Steering Ba2ZrPbO6 (Fm-3m) towards a target mean nearest-neighbour distance through the biaxial strain in the (111) plane

The question is simple: for which biaxial strain in the (111) plane does the mean nearest-neighbour distance of Ba2ZrPbO6 (Fm-3m) come to 2.3069 Å, within a margin of 0.0020 Å? Calculations with MACE-MPA-0 in MACE 0.3.16 supply the answer. Any answer has to come from a short list, since runs are available at -2, -1, 0, +1 and +2 % and nowhere in between.

The opening run is made at 0 % and returns 2.3034 Å. Because stretching a crystal usually moves its atoms apart, a value that is too low points towards +1 %. Running that setting yields 2.3080 Å. The result is within the tolerance, so the search finishes after two runs. Between the runs, an interpolation puts exactly 2.3069 Å at about +0.76 %.